Calculations with PBEsol in GPAW seek the biaxial strain in the (10-10) plane at which the minimum direct gap of Zn2GeSnO6 (R3) equals 1.173 eV, within 0.010 eV. Calculations are available only at -0.8, 0, +0.8 and +1.6 %.

At 0 %, the first result is 1.396 eV. The result is too high. A second run at +1.6 % shows the direction. It gives 1.171 eV. The value is within the tolerance of the target, so the search stopped. Interpolating between the runs, exactly 1.173 eV corresponds to about +1.586 %.